Finding the biaxial strain in the (001) plane that gives Nb (bcc) a target c-axis Drude plasma energy

You vary the biaxial strain in the (001) plane for Nb (bcc) until its c-axis Drude plasma energy comes to 9.13 eV within 0.01 eV. The calculations run in VASP with rev-vdW-DF2. All calculations use geometries relaxed beforehand with r2SCAN. Only the settings -3, -1.5, +1.5 and +3 % are available for runs.

Run one uses +3 % and returns 9.25 eV. The first value is too high, and the setting behind it already lies at the edge of the range. The remaining candidates all lie on one side, and +1.5 % comes next. It yields 9.20 eV. The last two runs, joined by a straight line, suggest about −0.6 %. The closest available choice is −1.5 %, and it yields 9.13 eV. That meets the target within the tolerance. The search ends here, after three runs.